Which of 14 crystals of two elements has a bulk modulus of 273 GPa within 9 GPa? Candidates are calculated one after the other with CHGNet 0.3.0 in the chgnet package.

Values of volume per atom for each candidate, from earlier calculations, are listed below.

```
candidate           volume per atom (Å³)
Fe3Sn (Cu3Au type)                13.939
WN (WC type)                      10.402
MoO3 (P4/nmm)                     14.981
AlAs (wurtzite)                   23.553
GaSb (wurtzite)                   29.825
AlNi (CsCl type)                  12.023
NbAs (I4_1md)                     17.866
TiC (rock salt)                   10.172
Al2O3 (C2/m)                       9.660
WN (wurtzite)                     11.890
MgTe (zinc blende)                34.437
ZnPt3 (Cu3Au type)                15.216
ZnO (wurtzite)                    12.400
GeC (rock salt)                   10.299
```

The selection uses a trend from earlier results for crystals of two elements: where the volume per atom is larger, the bulk modulus is mostly lower.

1. The first candidate is MgTe. Its bulk modulus comes out as 57 GPa.
2. Too low. Moving to a smaller volume per atom, the next run is NbAs (volume per atom 17.866 Å³), with a result of 161 GPa.
3. The result falls short of the target. The next candidate has a smaller volume per atom: TiC (10.172 Å³), which gives 275 GPa.

The result matches the target, which identifies this crystal as the one sought and ends the search.